**Search among crystals of space group P-6m2 for a target band gap**

The aim was to find, among 8 crystals of space group P-6m2, one whose band gap is 4.6 eV to within 0.1 eV. I used vdW-DF-cx in SIESTA and calculated one candidate at a time. The crystal structures come from an earlier relaxation with r2SCAN.

The mean atomic mass of each candidate is already known and is listed below.

| candidate | mean atomic mass (u) |
|---|---|
| KCaCO3F | 22.6 |
| YSc2AlO6 | 30.2 |
| Sc2AlInO6 | 32.8 |
| TaNbN2 | 75.5 |
| In7Ag | 114.0 |
| Sc2AlBiO6 | 42.2 |
| CrMoP2 | 52.5 |
| LuSc2AlO6 | 38.8 |

I relied on a trend seen in earlier results for crystals of space group P-6m2: where the mean atomic mass is higher, the band gap mostly falls. For the first candidate, CrMoP2, the band gap is 0.0 eV. That is too low, so I turned next to a crystal with a lower mean atomic mass: KCaCO3F, whose mean atomic mass is 22.6 u. It gives 4.6 eV. This crystal meets the target of 4.6 eV, and I ended the search here.